Matching a required band gap within crystals of space group P2_1/c

The search covers 10 crystals of space group P2_1/c. Band gap is calculated successively with r2SCAN in VASP until a value within 0.1 eV of 3.4 eV is found. Each candidate is listed with its known mean atomic mass.

```
candidate,mean atomic mass (u)
MgSc2GeO6,28
HfSiO4,45
TaSeN,91
RbBSe3,67
YNbO4,41
Co2SiGe,55
RuP4,45
NaSb,72
CaMg2WO6,37
CaMgTe4,96
```

The choice of the next candidate follows a trend seen in earlier results for crystals of space group P2_1/c: a higher mean atomic mass mostly comes with a smaller band gap.

For CaMgTe4, the first candidate, the calculation gives 1.7 eV.

This is too low, so a crystal with a lower mean atomic mass is next: NaSb, with 72 u. It gives 0.7 eV.

With NaSb, the search moved away from the target, showing that mean atomic mass is not all that counts. Since the value is below the target, CaMg2WO6 is chosen for its lower mean atomic mass (37 u). Result: 3.4 eV.

The crystal sought has been found, after three runs.